**Target volume per atom of ZrHf4Pb5O15 (Cmm2) and the biaxial strain in the (001) plane that yields it**

The aim is to find the biaxial strain in the (001) plane that brings the volume per atom of ZrHf4Pb5O15 (Cmm2) to 14.58 Å³, within 0.02 Å³. We answer this with PBE in Quantum ESPRESSO 7.5. The available settings are limited to -1, 0, +1 and +2 %.

The search begins at 0 %, which gives 14.70 Å³. The current value is too high. Since stretching a crystal usually gives it more volume, the next run uses -1 % and gives 14.57 Å³. This value is within the tolerance, which ends the search. By interpolation, the value would equal 14.58 Å³ at approximately -0.92 %.